We want to find the thickness of a film with (001) faces at which SrO (rock salt) has a minimum direct gap of 2.439 eV, give or take 0.006 eV. To get there, we run PBE in GPAW 26.7.0. We can only run it at 7.8, 10.4, 13 and 15.6 Å, so those are the settings to pick from.

The first run, at 10.4 Å, gives 2.387 eV.

The value is below the target, but one run doesn't tell us which way to move. At 15.6 Å we get 2.452 eV.

With the target between the runs at 10.4 Å and 15.6 Å, 13 Å is the natural next step. It gives 2.437 eV.

So we're within the tolerance, and that ends the search.